The aim of this search is to identify, among 11 crystals of space group Cm, one whose mean nearest-neighbour distance equals 2.621 Å to within 0.030 Å. Each candidate was calculated individually with VASP at the PBEsol level. For all candidates, the mean atomic mass is available beforehand, as listed below.

| candidate | mean atomic mass (u) |
|---|---|
| YSc2Ga3N6 | 39 |
| YSc4Al2N7 | 30 |
| BeCd5SeS5 | 68 |
| Mg3ZnCd2Se6 | 70 |
| AlIn3Sb2P2 | 85 |
| Cs4LiV2AgO8 | 55 |
| SiGeO4 | 27 |
| HgPb5Te5S | 159 |
| Fe2CoPtB2 | 65 |
| VMn3Al2B4 | 31 |
| Al3Ga3As2N4 | 41 |

The choice of the next candidate draws on earlier results for crystals of space group Cm, in which a higher mean atomic mass was mostly accompanied by a larger mean nearest-neighbour distance. For YSc4Al2N7, taken first, the result is 2.119 Å. Being below the target, this result points to a higher mean atomic mass. AlIn3Sb2P2, with 85 u, was therefore calculated next and gives 2.555 Å. The result is under the target, so we moved to HgPb5Te5S, a crystal with a higher mean atomic mass (159 u). Its value is 2.915 Å. After three runs, the search was stopped without a match. On the basis of the results obtained and the rule used to guide the search, the crystal sought should have a mean atomic mass between 85 u and 159 u, but none of the untried candidates falls within this range. The closest value found was that of AlIn3Sb2P2, at 2.555 Å.